Using VASP 6.6.1 with r2SCAN, we calculate the volume per atom of 12 crystals of space group Pa-3, one at a time, looking for a value of 19.20 Å³ within 0.80 Å³.

We already know the mean atomic mass of all the candidates. The values are listed below.

```
candidate  mean atomic mass (u)
WSb2                        142
PtTe2                       150
RuS2                         55
WAs2                        111
HfO2                         70
HfTe2                       145
WO2                          72
CoAs2                        70
GeO2                         35
BaO2                         56
ZrTe2                       115
MgTe2                        93
```

In earlier results for crystals of space group Pa-3, crystals with a higher mean atomic mass have usually had a larger volume per atom. The search makes use of this trend.

First, ZrTe2 is calculated, giving a volume per atom of 30.61 Å³. The result is above the target, so we move to a crystal with a lower mean atomic mass. We choose BaO2 (56 u), which gives 19.03 Å³. That matches the target of 19.20 Å³ within the tolerance, and the search is complete after two runs.